Looking for the right minimum direct gap among films that contain arsenic

The search here runs through 13 films that contain arsenic, looking for a minimum direct gap of 0.77 eV within 0.05 eV. Each candidate is calculated in turn with PBE, using VASP 6.6.1. Previous calculations supply the mean nearest-neighbour distance for all of the candidates, collected here.

```
candidate           crystal structure                    film  mean nearest-neighbour distance (Å)
Ga4InAs5(100)                    Imm2                   8.3 Å                               2.4914
AlIn2As2P(010)                     Cm                   4.2 Å                               2.4401
Al3Ga2As2P3(11-20)                R3m                   4.0 Å                               2.3420
AlIn2As3(100)                   I-4m2                   6.4 Å                               2.5799
Ga5As4P(11-20)                    R3m                   8.1 Å                               2.4372
LiBeAs(100)                    P4/nmm                   9.4 Å                               2.3733
In5AsP4(100)                    I-4m2                   8.5 Å                               2.5659
Cd2Si2SbAs3(11-20)                  –  8 Å, Sb at the surface                               2.4494
Ga2In3Sb4As(11-20)                R3m                   6.8 Å                               2.6991
Ga3SbAsP(100)                    Imm2                   8.2 Å                               2.4596
Cd2AsCl(11-20)                   P3m1                   9.0 Å                               2.5916
In5As3P2(11-20)                   R3m                   8.6 Å                               2.5986
Al3SbAs2(010)                    Imm2                  12.5 Å                               2.5088
```

Earlier results for films that contain arsenic show that those with a larger mean nearest-neighbour distance mostly have a smaller minimum direct gap, which helps guide the choice.

A calculation for Al3SbAs2(010) opens the search and yields 1.14 eV. Too high, then. Next is Cd2AsCl(11-20), whose mean nearest-neighbour distance of 2.5916 Å is larger, and it yields 0.78 eV. That meets the target: Cd2AsCl(11-20) gives 0.78 eV, after two runs in all.